SiGe (wurtzite): reaching a set minimum direct gap by adjusting thickness of a hydrogen-capped film with (10-10) faces

I am looking for the thickness of a hydrogen-capped film with (10-10) faces at which the minimum direct gap of SiGe (wurtzite) comes to 0.87 eV (within 0.02 eV), using SCAN in VASP 6.6.1. The crystal structures used here had already been relaxed with PBEsol before I ran these calculations. For this question I am limited to the settings 6.8, 10.2, 13.6 and 16.9 Å, and I cannot place runs between them.

At 10.2 Å I get 1.05 eV. The value is too high so far. With only one point the direction is unknown, so next I calculated at 13.6 Å and got 0.93 eV. The direction was right, but the step was too short. The next run, further on at 16.9 Å, gives 0.86 eV. This result lies within the tolerance, and I ended the search at this point.